We determine the biaxial strain in the (001) plane at which NbC (rock salt) attains a maximum zone-centre phonon frequency without LO shift of 532.33 cm⁻¹ to within 4.00 cm⁻¹, using PET-OMat-S in UPET. Calculations are available only at -2.4, -1.6, -0.8 and 0 %.

A first calculation at -2.4 % returns 563.50 cm⁻¹. The opening run at the edge of the range produced a value that is too high. With one side excluded, the search continues at -0.8 %, which yields 504.90 cm⁻¹. The last two results, joined by a straight line, meet the target at roughly -1.55 %. At -1.6 %, the nearest setting, the calculation yields 534.38 cm⁻¹. This value falls inside the tolerance, which concludes the search.